Using UPET at the PET-OMat-S level, we searched for the biaxial strain in the (10-10) plane giving Nb2AlC (P6_3/mmc) a mean nearest-neighbour distance of 2.308 Å, within 0.003 Å. The settings open to us are limited to -4.5, -3, -1.5 and 0 %.

At 0 % the result is 2.365 Å.

Because stretching a crystal usually moves its atoms apart, a result that is too high calls for a move towards -3 %. That run gives 2.327 Å.

From the last two runs, a linear estimate gives roughly -4.5 %. The run at -4.5 %, the closest available, yields 2.308 Å.

This is close enough to 2.308 Å, and the search ends after three runs.